This record follows a search for the pressure that brings the band gap of H9C14I (Pnma) to 2.63 eV, within 0.03 eV. All runs used r2SCAN+D4+SOC in the unnamed code. Keep in mind that runs exist for 0, 1.5, 3 and 6 GPa only.

A first calculation at 0 GPa yields 2.75 eV. With the first run at the edge of the range and its value too high, there is just one direction left. We continue with 3 GPa and obtain 2.54 eV. From a linear estimate based on the last two runs, the target should lie at about 1.7 GPa. Running at 1.5 GPa, the closest available setting, gives 2.63 eV. This meets the target within the tolerance. In total the search took three runs.